Which of 11 crystals that contain selenium has a maximum zone-centre phonon frequency without LO shift of 181.4 cm⁻¹, within 8.0 cm⁻¹? The maximum zone-centre phonon frequency without LO shift is calculated for one candidate at a time, with PET-OMat-S+D3(BJ) in UPET 0.3.1.

For each candidate, the mean nearest-neighbour distance is already available from earlier calculations.

```
candidate  structure  mean nearest-neighbour distance (Å)
PtSnSe2S2         Pm                               2.4789
SbAsSe3         Pnma                               2.5643
In8Se5S3          Cm                               2.5932
GaCuSe2        I-42d                               2.4054
Al8Se5S3          Cm                               2.3758
ZnAlCuSe3         Cm                               2.3874
SiSe2         P3_121                               2.3034
WMoTe2Se2     Pmn2_1                               2.6111
P2Se3           R-3m                               2.5480
In4Se3S           Cm                               2.6169
Sb2Te2Se        C2/m                               2.8020
```

Among crystals that contain selenium, a larger mean nearest-neighbour distance mostly goes with a lower maximum zone-centre phonon frequency without LO shift, according to earlier results. The search uses this to choose the next candidate. Calculating In8Se5S3 first gives a maximum zone-centre phonon frequency without LO shift of 276.8 cm⁻¹. Too high. A larger mean nearest-neighbour distance should help, so Sb2Te2Se (2.8020 Å) comes next and yields 177.2 cm⁻¹. That matches the target of 181.4 cm⁻¹, so this is the crystal that was sought.